Our aim is a density of 8.604 g/cm³ for MoC (WC type), within 0.007 g/cm³, by choosing the strain along [11-20] under uniaxial stress. We find the right setting through PBE calculations done with SIESTA 5.4.2. The settings open to us are limited to -1.5, -0.75, 0, +0.75 and +1.5 %, so only these can be considered.

We start with 0 % and obtain 8.583 g/cm³. We know that stretching a crystal usually lowers its density. With the current value too low, this points to -1.5 % as the next setting, and the run there gives 8.657 g/cm³.

A straight line through the last two runs reaches the target at about -0.43 %. The nearest setting available is -0.75 %, which gives 8.620 g/cm³. At this point the search stops. The results for -0.75 % and 0 %, two adjacent settings, enclose the target of 8.604 g/cm³, but neither is within the tolerance, and no setting lies between them. Of the two, -0.75 % comes closest with 8.620 g/cm³. Interpolating linearly, one would expect the target near -0.43 %.